The search covers 10 films that contain gallium, with a target ionisation energy of 5.1 eV and a tolerance of 0.1 eV. Calculations are made with PW91 in GPAW, one candidate at a time. The crystal structures were relaxed with PBEsol before these calculations.

The table below lists the band gap of every candidate, as obtained in earlier calculations.

```
candidate             crystal structure                    film  band gap (eV)
GaInSbP(11-20)                      R3m                   4.2 Å          1.569
GaPO4(100)                          I-4                   7.4 Å          3.246
Ga2O3(100)                         C2/m                  17.9 Å          2.281
GaAlAs2(11-20)                      R3m                  10.0 Å          0.787
Al2Ga3InSb6(10-10)                 P31m                  19.7 Å          0.640
AlGa2InS6(010)                       Cm                   3.7 Å          1.515
Al2Ga2In2Sb3As3(100)                  –  8 Å, Sb at the surface          0.363
GaInAsP(11-20)                     P3m1                   6.1 Å          1.047
TaGaO4(110)                    I4_1/amd                   9.1 Å          3.436
GaInBP3(11-20)                     P3m1                   3.7 Å          1.679
```

The choice is guided by a trend seen in earlier results for films that contain gallium: the band gap and the ionisation energy mostly rise together.

GaInBP3(11-20) is calculated first, giving 5.4 eV. This is too high, so a crystal with a smaller band gap is taken next: AlGa2InS6(010), with 1.515 eV. It gives 5.5 eV. Contrary to the rule of thumb, AlGa2InS6(010) lies further from the target, which shows that the band gap alone does not decide. The search goes on. Since the value is too high, GaInAsP(11-20) is calculated next for its smaller band gap of 1.047 eV. The result is 5.3 eV. A linear estimate from the last two results places the target near a band gap of 0.579 eV. The closest remaining candidate, Al2Ga3InSb6(10-10) at 0.640 eV, yields 4.4 eV. From a straight line through the two latest results, a band gap of about 0.957 eV is expected. Of the remaining crystals, GaAlAs2(11-20) (0.787 eV) is nearest, giving 5.1 eV. This matches 5.1 eV within the tolerance, so the search is concluded with this crystal.